To find the biaxial strain in the (001) plane giving ZrTaCo4Si4 (Cmmm) a density of 8.046 g/cm³ (tolerance 0.020 g/cm³), a series of PET-MAD-S 1.6 calculations was run in UPET 0.3.1. Runs are limited to -1.6, -0.8, 0, +0.8 and +1.6 %.

At 0 %, the calculated value is 7.966 g/cm³. So far the value is too low. It is known that stretching a crystal usually lowers its density. The next setting is therefore -0.8 %, which gives 8.052 g/cm³.

This is within the tolerance, and the search ends. Interpolated between the calculated settings, the point at which the value equals 8.046 g/cm³ lies at about -0.744 %.